### Search over share of Ga replaced by Al for a chosen band gap of GaN (wurtzite)

The task is to find the share of Ga replaced by Al at which GaN (wurtzite) has a band gap of 1.90 eV, to within 0.08 eV. I use PBEsol in GPAW 26.7.0 for the runs. Only the following settings can be used for a run: 0, 16.7, 50, 83.3 and 100 %.

I start at 0 %, which gives 1.74 eV. Run one was made at the extreme setting and fell short of the target. With the remaining settings all on one side, 50 % came next. Its result was 2.87 eV. The results at 0 % and 50 % bracket the target. A run at 16.7 %, in between, gives 2.12 eV. The search ends without a match. The target of 1.90 eV lies between the results for 0 % and 16.7 %, two neighbouring settings, but neither result is within the tolerance. The closest is 0 %, with 1.74 eV. A straight line between the two results reaches the target at about 7 %.